At what biaxial strain in the (001) plane does the mean nearest-neighbour distance of AlCoNi (Cm) reach 2.409 Å, to within 0.002 Å? This is answered with a series of PET-OMat-S calculations in UPET. No intermediate settings are available, as runs are limited to -2, -1, 0, +1 and +2 %.

Starting at 0 % gives a value of 2.435 Å. Because stretching a crystal usually moves its atoms apart and the current value is too high, the workflow selects -1 % as the next setting. It returns 2.423 Å. Drawing a straight line through the two most recent points suggests about -2.2 %. The closest setting that can be used is -2 %, yielding 2.409 Å. This lies within the tolerance, so the search ends.